Selecting crystals that contain silicon by minimum direct gap

Target: a minimum direct gap of 0.495 eV (within 0.090 eV) among 11 crystals that contain silicon. Candidates are calculated one at a time with SCAN using VASP 6.6.1.

For each candidate, the volume per atom is known from earlier calculations:

<table>
<tr><th>candidate</th><th>volume per atom (Å³)</th></tr>
<tr><td>SiSn (P-6m2)</td><td>26.950</td></tr>
<tr><td>Si4Ge5Sn (Imm2)</td><td>22.593</td></tr>
<tr><td>Si5Sn2Pb (P-42m)</td><td>25.479</td></tr>
<tr><td>SiGeN2O (Cm)</td><td>12.875</td></tr>
<tr><td>MgSiP2 (I-42d)</td><td>20.691</td></tr>
<tr><td>Mg2Si (antifluorite)</td><td>20.960</td></tr>
<tr><td>Si2SnC3 (I-4m2)</td><td>12.047</td></tr>
<tr><td>SiGe (zinc blende)</td><td>21.331</td></tr>
<tr><td>BaAlSiH (P3m1)</td><td>21.254</td></tr>
<tr><td>Si3GeSnC3 (C2)</td><td>13.838</td></tr>
<tr><td>SiGe3 (P-6m2)</td><td>22.095</td></tr>
</table>

Earlier results for crystals that contain silicon show that those with a larger volume per atom mostly have a smaller minimum direct gap. This trend guides the choice of candidates, and it applies only to crystals that contain silicon. A first calculation for SiGe yields 2.091 eV. The next candidate, SiSn, has a larger volume per atom of 26.950 Å³ and gives 0.348 eV. By linear estimate from the last two results, the target lies near a volume per atom of 26.476 Å³. The closest remaining candidate, Si5Sn2Pb at 25.479 Å³, gives 0.243 eV. The result for Si5Sn2Pb moved away from the target, against the rule of thumb, so the volume per atom is not all that counts. The search continues. The next candidate, Si4Ge5Sn, has a smaller volume per atom of 22.593 Å³ and gives 0.467 eV. This matches the target of 0.495 eV within the tolerance, so the crystal is the one looked for.